**Exercise: the pressure that gives FeCoNi2 (R3m) a chosen lattice parameter a**

Find the pressure at which FeCoNi2 (R3m) has a lattice parameter a of 3.9210 Å, within 0.0020 Å. The runs use PBEsol in VASP 6.6.1. The search is restricted to 0, 1.5, 3 and 6 GPa, since no other settings can be run.

Start at 6 GPa: the result is 3.9033 Å.
Because pressure usually shortens the lattice parameters, a result that is too low calls for 1.5 GPa next. It gives 3.9284 Å.
Drawing a straight line through the last two points puts the target near 2.8 GPa. We run the nearest setting, 3 GPa, and get 3.9198 Å.
This matches 3.9210 Å within the tolerance, which ends the search.